Which of 12 crystals that contain nitrogen has an effective hole mass of 1.79 mₑ, within 0.05 mₑ? The effective hole mass is calculated for one candidate at a time with LAK in VASP 6.6.1. Before these calculations, the structures had been relaxed with a different method, PBEsol.

Previous calculations have determined the minimum direct gap of each candidate. These values are collected in the table below.

```
candidate          minimum direct gap (eV)
YAlGa2N4 (Pm)                          2.7
ScAl2GaN4 (P-42m)                      4.3
Y2GaInN4 (R3m)                         1.9
YAlN2 (P3m1)                           3.2
Y2ScGaN4 (C2/m)                        2.0
GaIn7N8 (P3m1)                         0.5
Y2AlInN4 (R3m)                         2.0
Y2ScInN4 (R3m)                         2.1
Y6ScGaN8 (P2/m)                        0.9
YSc2AlN4 (I4/mmm)                      1.0
YScGaN3 (P3m1)                         2.4
InAlN2 (R3m)                           1.6
```

Earlier results for crystals that contain nitrogen show that those with a larger minimum direct gap mostly have a larger effective hole mass. The next candidate is chosen with this in mind.

The first calculation is for Y2ScGaN4. Its effective hole mass comes out as 0.57 mₑ. To bring the value up, the next candidate should have a larger minimum direct gap. The choice is ScAl2GaN4, at 4.3 eV, which gives 2.10 mₑ. The last result exceeds the target, so YAlN2 is calculated next, with a smaller minimum direct gap of 3.2 eV. It gives 1.76 mₑ. The search is complete after three runs, because this crystal matches the target within the tolerance.